### Selection by band gap within a set of crystals that contain aluminium

This search covers 8 crystals that contain aluminium. The target is a band gap of 4.5 eV, within 0.1 eV. PBE calculations in SIESTA are run for one candidate at a time.

For each candidate, the mean nearest-neighbour distance is already available from earlier calculations. These values are collected in the following table.

```
candidate   structure  mean nearest-neighbour distance (Å)
Al2O3            C2/c                                 1.81
AlNi             Amm2                                 2.47
LuTa2AlO8          P2                                 1.95
Zn2Al3InO8       R-3m                                 1.97
Ca6AlAu          C2/m                                 3.16
Al4SbAs2P          Pm                                 2.48
CaAl2Ga2         C2/m                                 2.71
Ga3AlAs4          R3m                                 2.50
```

Within crystals that contain aluminium, the mean nearest-neighbour distances and band gaps from earlier results mostly move in opposite directions. A larger mean nearest-neighbour distance thus points to a smaller band gap. This guides which candidate is tried next.

1. The calculation for LuTa2AlO8 comes first. It yields 3.6 eV.
2. The result falls short of the target. So we choose Al2O3, whose mean nearest-neighbour distance is smaller at 1.81 Å. Its result is 4.5 eV.

This crystal fulfils the target of 4.5 eV. The search is complete.